Among 11 crystals of space group P3m1, we look for one with a Young's modulus of 50.0 GPa within 3.0 GPa, calculating candidates one at a time with r2SCAN+D3(BJ) in the unnamed code. The table lists the mean nearest-neighbour distance of each candidate from previous calculations.

| candidate | mean nearest-neighbour distance (Å) |
|---|---|
| SnSeS | 2.63 |
| Zn2Cd4TeS5 | 2.45 |
| AlInAsP | 2.47 |
| PtSnS4 | 2.47 |
| WMoSeS3 | 2.42 |
| ScGaN2 | 1.98 |
| Mg4Hg2Te3Se3 | 2.65 |
| Ga4Se3S | 2.42 |
| AlInSbAs | 2.55 |
| Mo4TeS7 | 2.43 |
| ScInN2 | 2.11 |

Earlier results for crystals of space group P3m1 show that those with a larger mean nearest-neighbour distance mostly have a lower Young's modulus, which guides the choice.

We start with WMoSeS3, whose Young's modulus comes out as 101.1 GPa.

A larger mean nearest-neighbour distance should lower the result, so Mg4Hg2Te3Se3 (2.65 Å) is calculated next, giving 35.7 GPa.

The straight line through the last two results reaches the target near a mean nearest-neighbour distance of 2.60 Å. The nearest candidate left is SnSeS (2.63 Å), with 52.5 GPa.

This crystal matches the target of 50.0 GPa within tolerance and is the one sought, found after three runs.